### Finding the pressure that gives K2SrH2Br2 (P4/mmm) the wanted lattice parameter c

The task here is to find the pressure at which K2SrH2Br2 (P4/mmm) has a lattice parameter c of 9.1656 Å, allowing 0.0600 Å either way. The calculations use PBE+D3(BJ) in VASP. I can only run the calculation at the following settings: 0, 2, 4 and 8 GPa.

A run at 0 GPa comes first, and it yields 10.0592 Å. My result is too high at this point. Since pressure usually shortens the lattice parameters, the next setting should be 4 GPa. It gives 9.1736 Å. This result lies within the tolerance of the target value, so no further run is needed.